Runs with PBEsol in VASP 6.6.1 were used to locate the biaxial strain in the (001) plane at which the volume per atom of Al2GaIn3Sb6 (P-4m2) equals 32.24 Å³ to within 0.06 Å³. The set of possible settings is fixed: -2, -1, 0, +1 and +2 %.

The first run, at +1 %, gives 32.00 Å³. So far the value is too low. The next setting follows from the fact that stretching a crystal usually gives it more volume, which points to +2 %. Its result is 32.27 Å³. That is within the tolerance, so the search stops here. Between the calculated points, 32.24 Å³ would be hit at about +1.89 %.